Selection of a crystal by energy above the bulk from sheets that contain phosphorus

Target: an energy above the bulk of 0.33 J/m², within 0.01 J/m². Candidates: 11 sheets that contain phosphorus. Method: rVV10 in the unnamed code, one candidate per run. Known values of the mean nearest-neighbour distance, from previous calculations, for all candidates:

| candidate | form | mean nearest-neighbour distance (Å) |
|---|---|---|
| NiPS4 | 2 layers | 2.11 |
| Fe2P2Se3S3 | single layer | 2.20 |
| MnPSe3 | 2 layers | 2.34 |
| Mn2SbPSe6 | 2 layers | 2.46 |
| GaAsP2Se6 | single layer | 2.38 |
| TiVP2Te6 | single layer | 2.56 |
| Al2InP3 | 2 layers | 2.56 |
| SiP | single layer | 2.29 |
| Sn2AsPCl2 | single layer | 2.44 |
| FePTe3 | single layer | 2.52 |
| MnFeP2Te6 | single layer | 2.54 |

Previous results on sheets that contain phosphorus indicate that the energy above the bulk is mostly higher when the mean nearest-neighbour distance is larger. This trend directs the search.

For MnFeP2Te6, the first candidate, the energy above the bulk is 0.44 J/m². The value is too high. The candidate Sn2AsPCl2 has a smaller mean nearest-neighbour distance, 2.44 Å, and its result is 0.33 J/m². This crystal is the one sought, and the search stops after two runs.